We seek the pressure that brings the band gap of KScHf2O6 (Amm2) to 4.00 eV. The tolerance is 0.01 eV. Calculations use SCAN in VASP 6.6.1. We used structures relaxed with r2SCAN. Calculations are available only at 0, 5, 10 and 15 GPa.

A first run at 0 GPa yields 3.90 eV.

The search began at an end of the available settings. That result falls short of the target. The next candidate is 5 GPa, on the only side left. It yields 3.95 eV.

A straight line through the last two points meets the target near 10.0 GPa. We take 10 GPa, the nearest setting, which gives 3.99 eV.

This value is close enough to 4.00 eV. The search is complete after three runs.